### Looking through crystals that contain hafnium for a given band gap

The question is which of 13 crystals that contain hafnium has a band gap of 0.502 eV, within 0.070 eV. I calculated the band gap for one candidate at a time, with PBE+D3(BJ) in VASP. From earlier calculations we have the formation energy for each candidate:

```
candidate     structure  formation energy (eV/atom)
Hf2TiSnS8            Pm                       -1.29
HfTiS6               Pm                       -1.24
HfMoSe4           P-3m1                       -0.85
ZrHfCl4F4            P2                       -2.77
HfSn3Se6S2         P3m1                       -0.66
ZrHf2Se6           C2/m                       -1.34
HfSnSe4            P2/m                       -0.80
ZrHfS4             C2/m                       -1.68
Hf3Ta2Te2Se8       P3m1                       -0.97
HfTeSe              R3m                       -0.92
Hf3TiSe8           C2/m                       -1.27
HfTiBr8              P2                       -1.52
HfSn3Se5S3           Pm                       -0.66
```

For crystals that contain hafnium, earlier results link the two properties in opposite directions. Those with a higher formation energy mostly have a smaller band gap. I picked candidates on that basis.

I started with HfTeSe, which gives 0.000 eV. The result is below the target. I moved to a crystal with a lower formation energy, HfTiS6 with -1.24 eV/atom. It comes out at 0.546 eV. This is the one. The search among the crystals stops here.